### A search over the pressure for a target lattice parameter a of Ba3Ti2SnO9 (P4/mmm)

Calculations with PBE in GPAW 26.7.0 are used to find a pressure for Ba3Ti2SnO9 (P4/mmm). At that setting, the lattice parameter a should equal 4.02 Å within 0.01 Å. The choice of setting is limited. A run can be made at 0, 4, 8 and 16 GPa only.

We begin at 4 GPa. The result is 4.05 Å. The current value is too high. We recall that pressure usually shortens the lattice parameters. This points to 16 GPa as the next setting, and the calculation gives 3.97 Å. Drawing a straight line through the last two points, we expect the target near 8.5 GPa. The run at 8 GPa, the nearest setting, gives 4.02 Å. The result is close enough to 4.02 Å. The search is complete after three runs.